Searching among crystals that contain lithium for a chosen minimum direct gap

Here the search runs over 14 crystals that contain lithium: the aim is a minimum direct gap of 5.8 eV, within 0.2 eV, and each candidate is calculated on its own with r2SCAN+D3(BJ) in the unnamed plane-wave code. For each candidate, the volume per atom has already been calculated. Those values are as follows.

| candidate | volume per atom (Å³) |
|---|---|
| Li5NCl2 (R-3m) | 13.085 |
| LiSbO3 (R-3) | 11.075 |
| LiBiO2 (P-6m2) | 15.317 |
| LiIn2AgTe4 (I-4) | 32.976 |
| Sr3LiSbO6 (R-3c) | 13.889 |
| LiAsI4 (C2/m) | 33.399 |
| Li2O (antifluorite) | 7.732 |
| LiTaO3 (R-3c) | 10.503 |
| Li3AlGa2Se3S3 (Cm) | 17.266 |
| Li4MgZnSiGeO8 (Pm) | 10.225 |
| Li9Bi2Sb (Immm) | 17.633 |
| LiNbO3 (R-3) | 10.941 |
| LiGeBO4 (I-4) | 9.852 |
| LiCuCl2 (R-3m) | 16.181 |

Among crystals that contain lithium, a larger volume per atom has usually gone together with a smaller minimum direct gap. That pattern steers the search.

For Li9Bi2Sb, the first crystal calculated, the minimum direct gap is 1.0 eV. That is too low, so the next candidate should have a smaller volume per atom: Li2O, with 7.732 Å³. It gives 6.4 eV. Joining the last two results with a straight line gives a volume per atom of about 8.832 Å³ for the target, and among the remaining crystals LiGeBO4 (9.852 Å³) lies nearest. Its result is 5.9 eV. At 5.9 eV, LiGeBO4 is close enough to 5.8 eV, so the search ends after three runs.